### Which of the crystals of two elements comes closest to the target band gap

We have been working through 11 crystals of two elements to find one with a band gap of 5.140 eV, within 0.200 eV, by calculating the band gap of each candidate in turn with TASK in VASP. The geometries entering these calculations come from an earlier relaxation with r2SCAN.

Below, each candidate appears with its mean atomic mass, which was available from the outset.

\begin{tabular}{lrr}
\hline
candidate & structure & mean atomic mass (u) \\
\hline
W2Si & P-31m & 132 \\
SiSe2 & P3\_221 & 62 \\
Li2O & antifluorite & 10 \\
PbSe2 & I4/mcm & 122 \\
Pt2Si & I4/mmm & 139 \\
GeP2 & Pa-3 & 45 \\
AlSb & zinc blende & 74 \\
GaAs & rock salt & 72 \\
SeO2 & P2\_12\_12\_1 & 37 \\
Ag3Pt & P6\_3/mmc & 130 \\
ZnO & wurtzite & 41 \\
\hline
\end{tabular}

The selection was guided by the trend seen earlier for crystals of two elements, in which a higher mean atomic mass mostly comes with a smaller band gap.

Our starting point was GeP2, for which the calculation gave 0.000 eV. This is too low, so we turned next to a crystal with a lower mean atomic mass, namely Li2O, whose mean atomic mass is 10 u. It gave 7.147 eV. Since the value lay above the target, the next candidate was ZnO, which has a higher mean atomic mass of 41 u, and its calculation returned 2.114 eV. A linear estimate from the latest two points places the target at a mean atomic mass of about 22 u, and SeO2, whose mean atomic mass of 37 u is closest among those left, gave 4.172 eV. Taken together, the results so far and the rule that guided the search place the wanted crystal at a mean atomic mass between 10 u and 37 u, yet none of the untried candidates falls in that range, so the search ends here without a match. The closest result was that of SeO2, at 4.172 eV.